### Locating a desired volume per atom among crystals that contain oxygen

The question here is which of 16 crystals that contain oxygen has a volume per atom of 11.50 Å³, within 0.30 Å³. I calculated the volume per atom for one candidate at a time with SevenNet-l3i5 in SevenNet.

The following table gives the known mean atomic mass for every candidate.

```
candidate            mean atomic mass (u)
Gd2SeO (R-3m)                       102.4
Mg2SiSnO6 (Cc)                       29.1
Li3SbO3 (I-43m)                      27.2
MgZn4O5 (P6_3mc)                     36.6
Ca2NbBiO6 (P4/mmm)                   47.8
Nb2Ag2Se3O3 (R3)                     68.6
TiO2 (C2/m)                          26.6
InAuO2 (R-3m)                        85.9
Zr3Hf3O2 (C2)                       105.1
BaTa2Bi2O9 (I4/mmm)                  75.8
NaZnP2HO7 (P-1)                      21.9
TiO2 (P6_3/mmc)                      26.6
La5ScO9 (P3m1)                       58.9
NaLaO2 (R-3m)                        48.5
SrCaCu2O4 (P4/mmm)                   39.8
BaCaZrHfO6 (Pmmm)                    54.3
```

Earlier results for crystals that contain oxygen show that those with a higher mean atomic mass mostly have a larger volume per atom, and I used this to guide the choice.

A first calculation for BaCaZrHfO6 gave 14.61 Å³. To bring the value down, I chose Mg2SiSnO6, whose mean atomic mass is lower at 29.1 u. Its result was 11.61 Å³. The calculation for Mg2SiSnO6 gave 11.61 Å³, which meets the target of 11.50 Å³.